### Share of N replaced by C required for a target mean nearest-neighbour distance of ZrN (rock salt)

Target: a mean nearest-neighbour distance of 2.3524 Å for ZrN (rock salt), within 0.0030 Å, set by share of N replaced by C. Runs use PW91 in Quantum ESPRESSO. Calculations are available only at 0, 25, 50, 75 and 100 %.

At 75 %, the first result is 2.3402 Å. Too low, with no direction known from one run. A second run at 50 % gives 2.3241 Å.

A linear estimate from the last two runs puts the target near 94 %. The closest setting available is 100 %, which gives 2.3543 Å. The target 2.3524 Å is met within the tolerance, which ends the search after three runs.